The question addressed here was at which biaxial strain in the (010) plane the mean nearest-neighbour distance of TiVN2 (Pmm2) would equal 2.0923 Å to within 0.0020 Å. It was answered with LAK calculations in VASP. The grid of settings comprised -1, 0, +1 and +2 % only.

The first run, at 0 %, gave 2.1049 Å. The run so far had given a value that was too high. The next setting, -1 %, was taken on the side indicated because stretching a crystal usually moves its atoms apart. It yielded 2.0913 Å. This was within the tolerance, and the search ended. Interpolation between the runs placed exactly 2.0923 Å at about -0.93 %.